**Finding a crystal with a given transverse speed of sound among crystals that contain palladium**

The question is which of 10 crystals that contain palladium has a transverse speed of sound of 2.15 km/s, within 0.01 km/s. It is answered by calculating the transverse speed of sound of the candidates one by one, with EAM in LAMMPS 22 Jul 2025.

From earlier calculations, the mean nearest-neighbour distance is already available for every candidate. These values are shown below.

```
candidate    structure  mean nearest-neighbour distance (Å)
CoNiPdPt            Pm                                2.602
FePd              R-3m                                2.648
Co2Ni4PdPt        Pmmm                                2.544
Fe3NiPdPt         Pmm2                                2.545
NiPd3             C2/c                                2.664
Fe4Pd             R-3m                                2.470
Fe8Co4Ni3Pd       Pmm2                                2.507
Co2PdPt           C2/m                                2.614
FeNiPdPt        P4/mmm                                2.591
Ni12PdPt2         C2/m                                2.493
```

Earlier results for crystals that contain palladium show that those with a larger mean nearest-neighbour distance mostly have a lower transverse speed of sound. This is used to guide the choice of the next candidate.

First, FePd is calculated, and a value of 2.28 km/s is found. The value is too high. The next candidate is therefore NiPd3, whose mean nearest-neighbour distance of 2.664 Å is larger, and 2.14 km/s is found for it. This crystal is therefore the one that was looked for, and the search is complete.